## Tuning the density of SiGe3 (P3m1) by biaxial strain in the (0001) plane

This section searches for the biaxial strain in the (0001) plane that brings the density of SiGe3 (P3m1) to 4.713 g/cm³, within 0.010 g/cm³. All runs use LDA in the unnamed plane-wave code. We can only run the calculations at -1.5, -0.75, 0, +0.75 and +1.5 %.

The first run, at 0 %, gives 4.767 g/cm³. So far the result is too high. We know that stretching a crystal usually lowers its density. This points to +0.75 %, which yields 4.708 g/cm³. Since the value is within the tolerance, the search ends.